The aim is to find the thickness of a film with (10-10) faces at which InSb (wurtzite) has a band gap of 0.37 eV, to within 0.04 eV. The runs use PBEsol in GPAW. We can only run the calculations at 4, 8, 11.9 and 15.9 Å.

At 8 Å, the first result is 0.67 eV. That is too high. One run does not show which way to go, so a second run follows at 4 Å. It gives 1.13 eV. The last step went the wrong way, so the next run is on the other side, at 11.9 Å. It gives 0.57 eV. This moved in the right direction, though not far enough. The next run is further on, at 15.9 Å, and gives 0.38 eV. That result is close enough to the target of 0.37 eV, and we stop after four runs.